Searching among crystals of space group P-3m1 that contain nitrogen for a target longitudinal speed of sound

Using PBEsol in VASP, we calculate the longitudinal speed of sound of 9 crystals of space group P-3m1 that contain nitrogen one at a time until one comes to 7.9 km/s, within 0.1 km/s.

From earlier calculations, the candidates have these values of volume per atom:

<table>
<tr><th>candidate</th><th>volume per atom (Å³)</th></tr>
<tr><td>Ti3C2N</td><td>9.71</td></tr>
<tr><td>Zr3C2N</td><td>12.46</td></tr>
<tr><td>ZrSi2N3</td><td>9.25</td></tr>
<tr><td>SrZn2N2</td><td>13.25</td></tr>
<tr><td>WMo3N4</td><td>9.84</td></tr>
<tr><td>Hf3C2N</td><td>11.95</td></tr>
<tr><td>Zr2TaC2N</td><td>11.80</td></tr>
<tr><td>HfTi2CN2</td><td>10.27</td></tr>
<tr><td>HfTaN2</td><td>11.15</td></tr>
</table>

Among crystals of space group P-3m1 that contain nitrogen, a larger volume per atom has mostly gone together with a lower longitudinal speed of sound in earlier results, and we use this to choose.

For the first candidate, ZrSi2N3, the calculation gives 9.1 km/s. The value exceeds the target, so we turn to a crystal with a larger volume per atom. For HfTi2CN2, at 10.27 Å³, the result is 7.8 km/s. This result is within the tolerance of the target value, so the search stops, having needed two runs.